# Locating a prescribed minimum direct gap among crystals that contain potassium

Among 10 crystals that contain potassium, a crystal is sought whose minimum direct gap lies within 0.2 eV of 2.1 eV. The minimum direct gap is obtained candidate by candidate from G0W0@PBE calculations in ABINIT. The geometries were not relaxed in the present calculations. They had been relaxed earlier with PBE. For all candidates the mean atomic mass is available in advance. The values are as follows.

```
candidate  structure  mean atomic mass (u)
KNbO3           Amm2                 36.00
KTlI2         P4/mmm                124.32
KNaHI           P4mm                 47.50
KNO3             R3m                 20.22
KMgSb         P4/nmm                 61.72
KBr        rock salt                 59.50
K3BrCl2        P-3m1                 44.68
K2Ca2SbAs       P4mm                 59.17
K2Ca2BiAs       P4mm                 73.71
KLiH2O2           Pm                 13.34
```

Within crystals that contain potassium, earlier results suggest that the minimum direct gap is mostly smaller where the mean atomic mass is higher. The candidates are chosen with this in mind.

The first candidate is KNO3, whose minimum direct gap comes out as 7.3 eV. The last result is too high, so a crystal with a higher mean atomic mass was taken next: K2Ca2BiAs, with a mean atomic mass of 73.71 u. It gave 1.4 eV. Joining the last two results by a straight line gives a mean atomic mass of about 67.36 u for the target. Among those left, KMgSb (61.72 u) is nearest, and its result was 2.0 eV. As this agrees with the target of 2.1 eV, the crystal in question is the one sought, found after three runs.